This search seeks the share of Si replaced by Sb for which the lattice parameter a of ZrTi2TaSi8 (Pmm2) equals 3.62 Å within 0.01 Å. All runs are r2SCAN calculations in VASP 6.6.1. Only the settings 0, 3.12, 6.25 and 12.5 % are available for calculation.

Run 1 is at 12.5 % and gives 3.68 Å. At the starting setting, which lies at one end of the range, the value came out too high. All remaining candidates lie on one side of this setting. Of these, 3.12 % was run next. Its result is 3.59 Å. Drawing a straight line through the last two runs gives about 6.2 %. At 6.25 %, the nearest available setting, the result is 3.62 Å. The target is met within the tolerance. The search ends with this run.